## Finding the share of Se replaced by Te that gives Ga4Se3S (Cm) the wanted formation energy

Task: find the share of Se replaced by Te at which the formation energy of Ga4Se3S (Cm) reaches -0.602 eV/atom, within 0.010 eV/atom. Calculations use r2SCAN+D3(BJ) in GPAW. We can run at 0, 33.3, 66.7 and 100 % and at no other setting.

At 66.7 %, the first calculation gives -0.567 eV/atom. Too high, and one point cannot show the trend. Second run at 33.3 %: -0.630 eV/atom. The target -0.602 eV/atom sits between the results for 33.3 % and 66.7 %. These settings are neighbours, and no setting lies between them. Neither result is within the tolerance. Best result: -0.630 eV/atom, from 33.3 %. Estimated crossing point on a straight line: about 48 %.